The task is to find, among 10 crystals of space group I4/m that contain oxygen, a crystal with a lattice parameter c of 7.7928 Å, within 0.0300 Å. Candidates are calculated one at a time with SevenNet-0+D3(BJ) in SevenNet.

Known values of mean atomic mass for all candidates are given below.

```
candidate  mean atomic mass (u)
Sr2HfSnO6                 56.84
Sr2NiTeO6                 45.75
Sr2HfTiO6                 49.76
Sr2TiPbO6                 52.63
Ba2NbBiO6                 67.25
Sr2NiSeO6                 40.89
Ba2AgSbO6                 60.03
Sr2TiSnO6                 43.78
Sr2NbBiO6                 57.31
Sr2ZrTiO6                 41.03
```

Among crystals of space group I4/m that contain oxygen, those with a higher mean atomic mass have mostly had a larger lattice parameter c in earlier results, and the search uses this as a guide.

The calculation for Ba2NbBiO6, chosen first, gives a lattice parameter c of 8.7220 Å.

With the result too high, the search turns to a lower mean atomic mass. Sr2NiTeO6, with 45.75 u, gives 8.0577 Å.

The result is too high. The next candidate, Sr2NiSeO6, has a lower mean atomic mass (40.89 u) and gives 7.8087 Å.

At 7.8087 Å, the result for Sr2NiSeO6 meets the target. In total, three runs were made.